A crystal with a band gap of 4.771 eV, within a tolerance of 0.100 eV, is sought among 10 crystals that contain magnesium. Calculations are performed one crystal at a time, with MS-B86bl in VASP. All structures were relaxed beforehand with r2SCAN, and these geometries were kept for the present calculations.

For guidance, the mean atomic mass of every candidate, known in advance, is tabulated below.

\begin{tabular}{lr}
\hline
candidate & mean atomic mass (u) \\
\hline
MgHg4S5 (I-4m2) & 98.7 \\
SrMg2InGe (I4mm) & 64.7 \\
MgCdO2 (Pmmn) & 42.2 \\
MgSnPb2Te4 (P2/m) & 133.5 \\
Sr2CaMgCu4Sb4 (C2/m) & 81.7 \\
MgZnO2 (Pmmn) & 30.4 \\
SrMg2AlIn (I4mm) & 55.6 \\
MgHgO2 (Pmmn) & 64.2 \\
CaMgO2 (Pmmn) & 24.1 \\
MgHg4Se5 (I-4m2) & 122.2 \\
\hline
\end{tabular}

In earlier results for crystals that contain magnesium, the mean atomic mass and the band gap mostly move in opposite directions: a higher mean atomic mass goes with a smaller band gap. This trend is used in selecting the next candidate.

The search begins with MgHgO2, giving 0.000 eV.

To bring the value up, the next pick had a lower mean atomic mass. It was CaMgO2, whose mean atomic mass was 24.1 u, and the result was 4.823 eV.

The result lies within the tolerance, and the crystal is taken as the one that was looked for.